### Looking through crystals of space group P-3m1 for a given basal-plane phonon-limited resistivity at 300 K

The task here is to find, among 9 crystals of space group P-3m1, a crystal whose basal-plane phonon-limited resistivity at 300 K is 17 μΩ cm within 2 μΩ cm. Each candidate is calculated in turn with PBEsol in the unnamed code. Earlier calculations provide the Drude plasma energy of every candidate. These values are collected in the following table.

```
candidate,Drude plasma energy (eV)
Sc2TiN3,4.5
Hf3CN2,7.6
Ti3Cu2Mo,3.8
Ti3MoGe2,3.4
Sc2ZrN3,5.0
Zr3CN2,7.2
Ti3MoSi2,3.4
Ti3CN2,6.6
Sc2HfN3,5.4
```

Earlier results for crystals of space group P-3m1 show that those with a higher Drude plasma energy mostly have a lower basal-plane phonon-limited resistivity at 300 K. We use this to guide the choice among the candidates.

1. The search opens with Ti3MoSi2, which gives 74 μΩ cm.
2. To bring the value down, the next candidate is Ti3CN2, with a higher Drude plasma energy, namely 6.6 eV. Its result is 15 μΩ cm.

Since the result falls within the tolerance, the search ends with this crystal.